### Pressure as a means of setting the density of Sc2Al3B3N8 (Pm)

This page records a search for the pressure that brings the density of Sc2Al3B3N8 (Pm) to 3.57 g/cm³ (tolerance 0.01 g/cm³), using r2SCAN as implemented in VASP 6.6.1. Only the following settings can be computed: 0, 2, 4 and 8 GPa.

A first calculation at 0 GPa gives a value of 3.45 g/cm³. So far the value is too low. It is known that pressure raises the density. The search therefore continues with 2 GPa, and the result is 3.48 g/cm³. A straight line through the last two runs reaches the target at about 8.0 GPa. The nearest available setting, 8 GPa, gives 3.57 g/cm³. The result is within the tolerance, so no further runs are needed. The search required three runs in total.

The following table gives all runs described above, in the order in which they were made.

| pressure (GPa) | density (g/cm³) |
|---|---|
| 0 | 3.45 |
| 2 | 3.48 |
| 8 | 3.57 |